Screening crystals that contain selenium for a given minimum direct gap

A minimum direct gap of 2.691 eV, within 0.030 eV, is sought among 8 crystals that contain selenium. Candidates are calculated one after another with PBE0 in PySCF 2.15.1. Before the calculations, all structures were relaxed with PBE+D3(BJ). The table lists the candidates with their known mean atomic mass.

| candidate | mean atomic mass (u) |
|---|---|
| Ga4TeSe2S (P3m1) | 75 |
| WMoSe4 (P-6m2) | 99 |
| ZnSe (P4/nmm) | 72 |
| HfSnSe2S2 (P3m1) | 87 |
| Bi2Se3 (R-3m) | 131 |
| WMoTe2Se2 (P3m1) | 115 |
| MoSe2 (P6_3/mmc) | 85 |
| InSe (C2/m) | 97 |

Earlier results for crystals that contain selenium show that those with a higher mean atomic mass mostly have a smaller minimum direct gap. This trend guided the choice of candidates.

1. First, Bi2Se3 is tried. It gives a minimum direct gap of 1.071 eV.
2. The result is too low. The next crystal, ZnSe, has a lower mean atomic mass of 72 u. It yields 2.956 eV.
3. The result is too high. The next crystal, MoSe2, has a higher mean atomic mass of 85 u. It yields 2.740 eV.
4. A straight line through the two latest results points to a mean atomic mass near 88 u. HfSnSe2S2 has a mean atomic mass of 87 u, the closest among those left. The result is 2.708 eV.

HfSnSe2S2 meets the target with 2.708 eV. The search took four runs.